We want to find the share of Si replaced by Ge at which SiO2 (Fd-3m) has a density of 2.60 g/cm³, give or take 0.04 g/cm³. To get there we run PBEsol calculations in VASP. The list of possible settings is short: 0, 25, 50, 75 and 100 %. Nothing outside that list can be run.

We begin at 100 %, which gives 2.78 g/cm³. Since the first run sat at one end of the range and its value was already too high, there is only one direction left to go. So we move to 75 %, which gives 2.61 g/cm³. This result is close enough to the target of 2.60 g/cm³, which ends the search.